Problem: which of 11 crystals with the fluorite structure has a lattice parameter a of 4.584 Å, within 0.060 Å? I calculate the lattice parameter a with SevenNet-l3i5 in SevenNet 0.13.0, one candidate at a time.

The table lists the mean atomic mass, which I already have for all candidates.

```
candidate  mean atomic mass (u)
CoMo2                      83.6
CO2                        14.7
ZrO2                       41.1
VO2                        27.6
ErH2                       56.4
CoSi2                      38.4
HfSe2                     112.1
ZrH2                       31.1
SiO2                       20.0
TiSi2                      34.7
RuMo2                      97.7
```

Earlier results for crystals with the fluorite structure show that those with a higher mean atomic mass mostly have a larger lattice parameter a. I use this to choose the next candidate.

For ZrO2, my first candidate, I obtain 5.149 Å. To bring the value down I need a lower mean atomic mass, so I calculate SiO2 (20.0 u) and find 4.582 Å. The result is within the tolerance, so this is the crystal I wanted.